A band gap of 0.460 eV, within 0.006 eV, was sought for Zn2Cd2Te3Se (R3m) by varying the biaxial strain in the (0001) plane. All runs were performed with PBE in VASP 6.6.1. The settings available for the runs are limited to -3.6, -2.4, -1.2 and 0 %.

The calculation at -1.2 %, the first of the series, gave 0.429 eV. As the value was too low and the direction of change was not yet known, a second run was made at -3.6 %. It gave 0.331 eV. By a linear estimate, the target is reached at about -0.4 %. The run at the nearest setting, 0 %, yielded 0.456 eV. The value agrees with the target of 0.460 eV within the tolerance, and the search was therefore stopped after three runs.